The task is to find the biaxial strain in the (10-10) plane at which ThLaRu6B4 (P6/mmm) has a volume per atom of 13.631 Å³. A deviation of 0.020 Å³ is allowed. Each run uses MACE-MPA-0 in MACE. Only a fixed set of settings is available. These are -3, -2, -1 and 0 %.

The first run is at 0 %. It gives 13.922 Å³. The result so far is too high. We know that stretching a crystal usually gives it more volume. So the next run uses -2 %. It gives 13.629 Å³.

This result matches 13.631 Å³ within the tolerance. So the search is complete. An interpolation between the runs puts exactly 13.631 Å³ at about -1.99 %.